We want the biaxial strain in the (0001) plane that brings the density of states near the Fermi level of BaZrNi10 (P6/mmm) to 1.204 states/eV per atom, to within 0.004 states/eV per atom. Calculations with PBE in VASP 6.6.1 are used to find it. The available settings are -2, -1, 0, +1 and +2 %. Calculations at any other setting cannot be requested.

The first run, at 0 %, gives 1.184 states/eV per atom.

The result lies below the target. A second run at +2 % is needed to find the direction, and it gives 1.227 states/eV per atom.

Fitting a straight line to the last two runs places the target at about +0.9 %. We take +1 %, the nearest available setting, which yields 1.206 states/eV per atom.

The result is within the tolerance, which ends the search.